Among 10 films that contain indium, we are looking for one whose surface energy is 0.699 J/m², to within 0.010 J/m². Each candidate is calculated in turn with PBEsol in VASP.

For each candidate, the mean nearest-neighbour distance is already known from earlier calculations. The values are collected in the following table.

| candidate | crystal structure | film | mean nearest-neighbour distance (Å) |
|---|---|---|---|
| In2O3(100) | Pbcn | 16.0 Å | 2.12 |
| Ga2In3Sb2As3(11-20) | R3m | 8.6 Å | 2.58 |
| In2PN(100) | Pmn2_1 | 7.6 Å | 2.21 |
| In5SbAs4(100) | I-4m2 | 4.4 Å | 2.61 |
| Al2InP3(11-20) | P3m1 | 4.0 Å | 2.33 |
| BaIn2SiGe(100) | I4mm | 4.6 Å | 2.82 |
| Al2GaIn2P5(010) | Cm | 4.0 Å | 2.34 |
| Ga2InSbP2(100) | I-4m2 | 6.2 Å | 2.45 |
| AlGa2In2P5(010) | Imm2 | 4.0 Å | 2.34 |
| AlIn5As6(010) | Cm | 12.7 Å | 2.56 |

Earlier results for films that contain indium show that those with a larger mean nearest-neighbour distance mostly have a lower surface energy. We use this to guide the choice among the candidates.

Starting with Al2GaIn2P5(010), we find a surface energy of 0.671 J/m². The value lies below the target, so we turn to In2PN(100), whose mean nearest-neighbour distance of 2.21 Å is smaller. It comes out at 0.780 J/m². From a straight line through the previous two results, the target should sit at a mean nearest-neighbour distance near 2.31 Å. The best match left is Al2InP3(11-20), whose mean nearest-neighbour distance is 2.33 Å, and it gives 0.694 J/m². This is the crystal we were looking for.